A search of films with (11-20) faces for a specified surface energy

We screen 12 films with (11-20) faces for a surface energy of 0.6 J/m², allowing 0.1 J/m², with sequential PBEsol calculations in VASP. For each candidate, the mean nearest-neighbour distance is known from earlier calculations, as the following table shows.

```json
[
  {"candidate": "NaTaN2(11-20)", "crystal structure": "R-3m", "film": "6.2 Å", "mean nearest-neighbour distance (Å)": 2.08},
  {"candidate": "InAlSb2(11-20)", "crystal structure": "R3m", "film": "4.5 Å", "mean nearest-neighbour distance (Å)": 2.67},
  {"candidate": "Li2NbBiO6(11-20)", "crystal structure": "R-3", "film": "10.4 Å", "mean nearest-neighbour distance (Å)": 1.95},
  {"candidate": "TiTaC(11-20)", "crystal structure": "P3m1", "film": "7.6 Å", "mean nearest-neighbour distance (Å)": 2.07},
  {"candidate": "BaAg2S2(11-20)", "crystal structure": "P-3m1", "film": "4.3 Å", "mean nearest-neighbour distance (Å)": 2.55},
  {"candidate": "RbBa2PCl2(11-20)", "crystal structure": "P-6m2", "film": "8.9 Å", "mean nearest-neighbour distance (Å)": 3.06},
  {"candidate": "TiAl2Co(11-20)", "crystal structure": "R3m", "film": "4.3 Å", "mean nearest-neighbour distance (Å)": 2.40},
  {"candidate": "ScAl3N4(11-20)", "crystal structure": "P3m1", "film": "8.0 Å", "mean nearest-neighbour distance (Å)": 1.87},
  {"candidate": "NbSi3C4(11-20)", "crystal structure": "P3m1", "film": "4.7 Å", "mean nearest-neighbour distance (Å)": 1.85},
  {"candidate": "InSb(11-20)", "crystal structure": "wurtzite", "film": "6.9 Å", "mean nearest-neighbour distance (Å)": 2.81},
  {"candidate": "Al5Sb4As(11-20)", "crystal structure": "R3m", "film": "8.6 Å", "mean nearest-neighbour distance (Å)": 2.60},
  {"candidate": "Li(11-20)", "crystal structure": "R-3m", "film": "6.1 Å", "mean nearest-neighbour distance (Å)": 2.96}
]
```

The choice of candidates follows a trend seen in earlier results for films with (11-20) faces. In these, a larger mean nearest-neighbour distance usually comes with a lower surface energy.

For TiAl2Co(11-20), the first candidate, the calculation gives 1.6 J/m².

The result lies above the target, which points to InSb(11-20) with its larger mean nearest-neighbour distance of 2.81 Å. It yields 0.4 J/m².

A linear estimate from the last two results places the target near a mean nearest-neighbour distance of 2.74 Å. The nearest remaining candidate, InAlSb2(11-20) with 2.67 Å, yields 0.4 J/m².

Since the result is too low, the next candidate has a smaller mean nearest-neighbour distance. Al5Sb4As(11-20) (2.60 Å) gives 0.6 J/m².

This crystal fulfils the criterion, which concludes the search.